# Finding the pressure that gives LiBr (rock salt) a chosen minimum direct gap

Question: at which pressure does the minimum direct gap of LiBr (rock salt) reach 5.35 eV, within 0.01 eV? Calculations with TPSS in Quantum ESPRESSO answer it. Structures had been relaxed with r2SCAN before these calculations. Runs are possible only at the following settings: 0, 0.5, 1 and 1.5 GPa.

First run: 0 GPa, giving 5.21 eV. Since the first run sat at one end of the range and came out too low, only the settings on the opposite side are left. 1 GPa is next and gives 5.35 eV. This lies within the tolerance of the target, so no further run is needed. Total: two runs.